Among 10 crystals of space group R-3, one with a formation energy of -1.5097 eV/atom, within 0.0600 eV/atom, was sought. The formation energy was calculated for one candidate at a time with VASP at the rev-vdW-DF2 level. The table below gives the previously known mean atomic mass of each candidate.

| candidate | mean atomic mass (u) |
|---|---|
| TiSn2Se6 | 84.35 |
| SiSbTe3 | 106.53 |
| NiPTe3 | 94.49 |
| CrSiTe3 | 92.58 |
| GeSnO3 | 47.87 |
| CdSnP2S6 | 48.54 |
| MoSn2Te6 | 122.11 |
| CdPTe3 | 105.24 |
| MgGeO3 | 28.99 |
| MnPSe3 | 64.56 |

Among crystals of space group R-3, a higher mean atomic mass has mostly been found together with a higher formation energy in earlier results. The choice of the next candidate is guided by this.

The search was started with MoSn2Te6. Its formation energy was found to be -0.1146 eV/atom. Since the last result was too high, a candidate with a lower mean atomic mass was taken. For MnPSe3 (64.56 u), -0.2008 eV/atom was obtained. A result above the target was obtained, so MgGeO3 was selected, having a lower mean atomic mass of 28.99 u. The calculation gave -2.3491 eV/atom. Drawing a straight line through the previous two results pointed to a mean atomic mass of about 42.89 u. Among those left, GeSnO3 (47.87 u) was closest. Its result was -1.5425 eV/atom. This crystal is therefore the one that was sought, and the search is ended.